Among 12 crystals that contain chlorine, you look for a density of 4.3 g/cm³, with a tolerance of 0.1 g/cm³. The calculations run one by one in GPAW with PBE.

The table gives the mean atomic mass, already known, for every candidate.

| candidate | mean atomic mass (u) |
|---|---|
| CsSnBrCl2 (P4/mmm) | 80.48 |
| VMoCl2F6 (Fm-3m) | 33.18 |
| Li3BrCl2 (P-6m2) | 28.60 |
| Na5ICl4 (P4/mmm) | 38.36 |
| Cu2BiCl (R3m) | 92.88 |
| Na5I2Cl3 (C2/m) | 47.51 |
| Li2BrCl (P4/mmm) | 32.31 |
| AgCl (zinc blende) | 71.66 |
| MgCuNCl (I-4m2) | 34.33 |
| Cs2Pb2Cl5F (Amm2) | 87.65 |
| Rb2BrCl (P4/mmm) | 71.57 |
| Rb2Sn4Br5Cl5 (Cm) | 76.41 |

Among crystals that contain chlorine, those with a higher mean atomic mass mostly have a higher density in earlier results, and this guides our choice.

First you compute Cu2BiCl and get 6.8 g/cm³. Since the value exceeds the target, Na5ICl4 comes next, with a lower mean atomic mass of 38.36 u. It gives 2.4 g/cm³. The result lies below the target. You move to a higher mean atomic mass and pick Rb2Sn4Br5Cl5 (76.41 u), which yields 3.8 g/cm³. A linear estimate from the last two results points to a mean atomic mass near 90.00 u. The closest remaining candidate is Cs2Pb2Cl5F (87.65 u), which yields 4.3 g/cm³. The value is close enough to 4.3 g/cm³, so this crystal is the answer.